**Selection among crystals that contain zinc by formation energy**

Among 13 crystals that contain zinc, which one has a formation energy of -1.978 eV/atom, to within 0.080 eV/atom? Candidates are calculated one after the other with PBE in GPAW 26.7.0. The following table gives the volume per atom of each candidate, taken from previous calculations.

```
candidate         structure  volume per atom (Å³)
Zn3Te2S               P-3m1                21.328
Zn2Ge2As3P               C2                22.696
ZnSiO3                  R32                 9.220
ZnCo3Si5               P3m1                13.310
ZnPbS2                  R3m                26.986
ZnS                    P3m1                20.128
ZnAlPt         half-Heusler                17.588
LaZnTlMoO6            F-43m                13.001
Zn4GaAuOs2             R-3m                14.642
MgZnGeO4               Imma                10.623
MnZnSe2                 R3m                24.663
ZnPbSbP                Pmm2                29.069
MgZn3Sn2Se3S3          P31m                26.000
```

Among crystals that contain zinc, a larger volume per atom has mostly been found together with a higher formation energy in earlier results, and the search is directed accordingly.

Zn4GaAuOs2 is taken as the first candidate. The calculated formation energy is 0.256 eV/atom. This is too high, so a crystal with a smaller volume per atom is chosen next: ZnSiO3, with a volume per atom of 9.220 Å³. It gives -1.966 eV/atom. With this result the search is complete after two runs. The crystal matches -1.978 eV/atom within the tolerance.